**Matching a wanted change in volume per atom within barium-doped crystals**

Which of 12 barium-doped crystals has a change in volume per atom of -4.38 %, within 0.30 %? We calculate the change in volume per atom one candidate at a time with MACE-MPA-0 in MACE.

The table lists the distance to the site's neighbours for each candidate, taken from earlier calculations.

| candidate | crystal structure | defect | mean distance to neighbours (Å) |
|---|---|---|---|
| LaIrSi3 | I4mm | Ba-doped, cell of 25 atoms | 3.3308 |
| CsPb2Br5 | I4/mcm | Ba-doped, cell of 32 atoms | 3.5738 |
| KLaTi2O6 | Pmm2 | Ba-doped, cell of 40 atoms | 2.8523 |
| KLiTe | P4/nmm | Ba-doped, cell of 24 atoms | 3.5437 |
| TiSnPb2O6 | P4mm | Ba-doped, cell of 40 atoms | 2.8048 |
| RbNaH2O2 | Pm | Ba-doped, cell of 36 atoms | 3.0907 |
| LiTaO3 | R3c | Ba-doped, cell of 40 atoms | 2.5149 |
| Sr2HfO4 | Pbam | Ba-doped, cell of 28 atoms | 2.7036 |
| CsMgCl3 | P6_3/mmc | Ba-doped, cell of 30 atoms | 3.6225 |
| YScInN3 | Imm2 | Ba-doped, cell of 30 atoms | 2.6099 |
| Rb3CuO2 | P2_1/c | Ba-doped, cell of 24 atoms | 2.6345 |
| LaPd2Ge2 | I4/mmm | Ba-doped, cell of 25 atoms | 3.4186 |

Earlier results for barium-doped crystals show that those with a larger distance to the site's neighbours mostly have a smaller change in volume per atom. This guides the choice of candidates.

We begin with Ba-doped Rb3CuO2, which gives 0.97 %. Too high. The next choice is Ba-doped LaPd2Ge2, whose distance to the site's neighbours of 3.4186 Å is larger, and its result is 2.06 %. The result for Ba-doped LaPd2Ge2 moved away from the target, against the rule of thumb, so the distance to the site's neighbours is not all that counts. The search continues. Since the value is above the target, we turn to Ba-doped CsMgCl3, with a larger distance to the site's neighbours of 3.6225 Å. It returns -4.49 %. This crystal falls within the tolerance and is therefore the match. The search took three runs.